To find the share of Zn replaced by Ga at which the lattice parameter b of MgZn2O3 (Cm) comes to 3.285 Å (within 0.001 Å), I ran PBEsol calculations in VASP. Keep in mind that calculations could only be done for 0, 8.33, 12.5 and 25 %.

Starting at 0 %, the result is 3.259 Å. With the first run at the end of the range already too low, the search could only move one way. Running 8.33 % gave 3.263 Å.

Since the change was in the right direction but too small, 25 % comes next, with 3.285 Å. That is within tolerance of the target, so the search stops here.